Which of these 13 crystals that contain carbon has a longitudinal speed of sound of 6.176 km/s, within 0.100 km/s? The longitudinal speed of sound is calculated with PBEsol in the unnamed plane-wave code, one candidate at a time. The volume per atom of every candidate is already known from earlier calculations:

<table>
<tr><th>candidate</th><th>structure</th><th>volume per atom (Å³)</th></tr>
<tr><td>TaNbC2</td><td>P-4m2</td><td>13.8</td></tr>
<tr><td>Ta2C</td><td>P-31m</td><td>13.6</td></tr>
<tr><td>Ta3SiC2</td><td>P6_3/mmc</td><td>12.6</td></tr>
<tr><td>SiC</td><td>P2_1</td><td>10.4</td></tr>
<tr><td>TaWSi2C4</td><td>P3m1</td><td>11.8</td></tr>
<tr><td>Si3Ge2SnC2</td><td>P3m1</td><td>16.8</td></tr>
<tr><td>Ti4CN2</td><td>I4/mmm</td><td>10.8</td></tr>
<tr><td>SiCO4</td><td>C222_1</td><td>10.2</td></tr>
<tr><td>Ti2CN</td><td>P4/mmm</td><td>9.6</td></tr>
<tr><td>TiAlWC</td><td>P-6m2</td><td>13.2</td></tr>
<tr><td>GeSn2C</td><td>P-4m2</td><td>21.6</td></tr>
<tr><td>Zr2HfCN2</td><td>I4/mmm</td><td>12.0</td></tr>
<tr><td>VMoSi2C4</td><td>P3m1</td><td>11.0</td></tr>
</table>

For crystals that contain carbon, earlier results point to a rule: a larger volume per atom usually means a lower longitudinal speed of sound. That guides the choice of candidates. First up is Ti2CN. Its longitudinal speed of sound comes out at 10.358 km/s. Since that is too high, we pick Si3Ge2SnC2, whose volume per atom is larger at 16.8 Å³. Its result is 6.389 km/s. The result is above the target, so the next candidate should have a larger volume per atom. GeSn2C, with 21.6 Å³, comes out at 4.564 km/s. After three runs, the search ends without a match. Going by the results so far and the rule behind the search, the crystal we want should have a volume per atom between 16.8 Å³ and 21.6 Å³, but none of the untried candidates falls in that range. The nearest result was Si3Ge2SnC2's, at 6.389 km/s.